The shortest interatomic distance of ZrSe2 (CdI2 type) depends on the isotropic strain. We seek the setting that gives 2.674 Å, within 0.002 Å, using calculations with PBE+D3(BJ) in the unnamed plane-wave code. The search is restricted to the settings at which runs can be performed, namely -3, -1, -0.5 and 0 %.

The calculation at 0 %, our starting point, gives 2.684 Å.

We know from physics that stretching the lattice lengthens the bonds. With the present value too high, the appropriate next setting is -0.5 %, and the calculation there gives 2.680 Å.

Drawing a straight line through the two most recent points, we expect the target at roughly -1.25 %. The closest setting we can use is -1 %. It gives 2.675 Å.

This value is close enough to 2.674 Å, and the search is complete after three runs.